Objective: find the pressure at which the lattice parameter a of KLaHfTiO6 (F-43m) reaches 7.930 Å within 0.005 Å. Each run is a PET-OMAD-S calculation in UPET 0.3.1. Runs are available only at the following settings: 0, 2, 4, 6 and 8 GPa.

Run 1, at 0 GPa: 7.986 Å. Because pressure usually shortens the lattice parameters, and the value obtained so far is too high, the search moves to 2 GPa. This run gives 7.956 Å. From a linear estimate the target lies at about 3.7 GPa. At 4 GPa, the nearest available setting, the value is 7.929 Å. The result agrees with the target of 7.930 Å within the tolerance. The search is complete after three runs.